Searching crystals of space group I-42d for a given electronic permittivity

Which of these 11 crystals of space group I-42d has an electronic permittivity of 7.4, within 0.3? Each candidate is calculated in turn, with PBE in VASP. Each candidate has a known band gap from earlier work. The values are these:

| candidate | band gap (eV) |
|---|---|
| SiS2 | 3.3 |
| LiInS2 | 2.2 |
| Hf2GeN4 | 1.7 |
| MgGeP2 | 1.5 |
| KLiF2 | 6.3 |
| BeSiN2 | 3.6 |
| MgSiP2 | 1.4 |
| AlAgS2 | 1.9 |
| MgSiN2 | 3.5 |
| MgZnO2 | 1.9 |
| SiO2 | 5.7 |

Among crystals of space group I-42d, earlier results link the two properties. When the band gap is larger, the electronic permittivity is mostly lower. The choice follows this. The search begins with BeSiN2, whose electronic permittivity is 4.6. Since the result is too low, the next candidate has a smaller band gap. This is Hf2GeN4, with 1.7 eV. Its result: 7.5. This is the crystal that was sought.